For Nb4AlTe8 (F-43m), we look for the biaxial strain in the (111) plane that brings the strain normal to the plane to 1.81 %, allowing a tolerance of 0.30 %. Each run is a calculation with PBEsol in GPAW. We should keep in mind that runs can only be made at the following settings: -3, -1.5, +1.5 and +3 %.

The first calculation is done at +3 %. It gives -2.39 %. The value so far is too low. Since a crystal that is stretched in a plane usually gets thinner across it, the next setting should lie on the side this indicates, and so we take -1.5 %, which gives 1.89 %. The result is close enough to the target of 1.81 %, and no further runs are needed.